We search 10 crystals of three elements for a band gap of 5.5 eV, within 0.1 eV, calculating one candidate at a time with r2SCAN+D3(BJ) in GPAW. All structures here are relaxed beforehand with r2SCAN. We already know the mean atomic mass of every candidate, as the table shows.

| candidate | structure | mean atomic mass (u) |
|---|---|---|
| B3AsP2 | Cm | 28 |
| Ga5InN6 | P3m1 | 46 |
| Ga3AsP2 | P3m1 | 58 |
| MgGeN2 | I-42d | 31 |
| Si3GeO8 | P3 | 24 |
| Ga3Sb2As | P3m1 | 88 |
| AlInAs2 | Cm | 73 |
| CdSiAs2 | I-42d | 73 |
| MgSnBi2 | R3m | 140 |
| GePb6C5 | P31m | 115 |

Earlier results on crystals of three elements point to a trend: where the mean atomic mass is higher, the band gap is mostly smaller. This trend guides the choice.

The first candidate is MgSnBi2. It gives 0.0 eV.

Too low. A lower mean atomic mass should help, so we try Si3GeO8 (24 u) and get 5.5 eV.

That value matches the target, 5.5 eV, and the search ends after two runs.